The transverse strain of Nb3AsP2 (Imm2) is to be brought to −0.7 %, within 0.1 %, by choosing the strain along [100] under uniaxial stress. PET-OMat-S calculations in UPET 0.3.1 are used. Runs can be made at -2, -1, +1 and +2 % only.

The search starts at −2 %. This gives 0.7 %. The last result was too high. In general, a crystal that is stretched in one direction usually shrinks across it. This led to +1 % as the next setting, with a result of −0.3 %. A straight line through the last two runs reaches the target at about +2.2 %. The nearest available setting is +2 %. It gives −0.7 %. This is close enough to the target. The search took three runs in all.